Selecting among crystals of four elements by density

The question is which of 9 crystals of four elements has a density of 7.8 g/cm³, within 0.1 g/cm³. The density is calculated with r2SCAN in the unnamed code, for one candidate at a time.

The table below lists the mean atomic mass of each candidate. These values are already known.

| candidate | mean atomic mass (u) |
|---|---|
| ZnInTlO4 (R3m) | 64 |
| Al2Ga3InN6 (P31m) | 38 |
| Ba2TaBiO6 (C2/m) | 76 |
| Ba2CaPb3O9 (P-3m1) | 72 |
| LiMoBiO6 (Imma) | 45 |
| ZrHfCN (P3m1) | 74 |
| AlGaPN (P222_1) | 35 |
| ZrTi3NbN5 (I4mm) | 40 |
| SrTi2PbO6 (Pmn2_1) | 49 |

Earlier results for crystals of four elements show that those with a higher mean atomic mass mostly have a higher density. This guides the choice.

The search begins with LiMoBiO6, which gives 4.8 g/cm³.

This falls short of the target. The next crystal, Ba2CaPb3O9, has a higher mean atomic mass of 72 u. Its result is 7.7 g/cm³.

The value is close enough to 7.8 g/cm³. This crystal is therefore the answer.